The aim was to find the strain along a shortest lattice vector under uniaxial stress at which the electron affinity of WS2 (single layer) reached 3.77 eV, within 0.01 eV. This was determined by calculations with HSE06 in VASP 6.6.1. The crystal structures had been relaxed beforehand with r2SCAN. Runs were possible only at the following settings: -0.5, 0, +0.5 and +1 %.

The first run, at 0 %, gave 3.80 eV.

Being too high, the result called for a second run, since one run alone did not indicate the direction. At +1 %, the value was 3.88 eV.

A linear estimate from the last two runs placed the target near −0.37 %. The run was made at the closest available setting, −0.5 %, and gave 3.76 eV.

The value was within the tolerance, so the search concluded after three runs.